At which biaxial strain in the (001) plane does the volume per atom of K2CoAgF6 (Fm-3m) come to 15.47 Å³, within 0.01 Å³? I used PET-OMat-S calculations in UPET 0.3.1 to find out. I can only run the calculation at the following settings: -0.5, 0, +0.5 and +1 %.

At 0 %, the first run gives 15.38 Å³. The current value is too low. From physics, stretching a crystal usually gives it more volume. The next setting is therefore +0.5 %, and there the value is 15.47 Å³. With this result the search is finished, after two runs in total.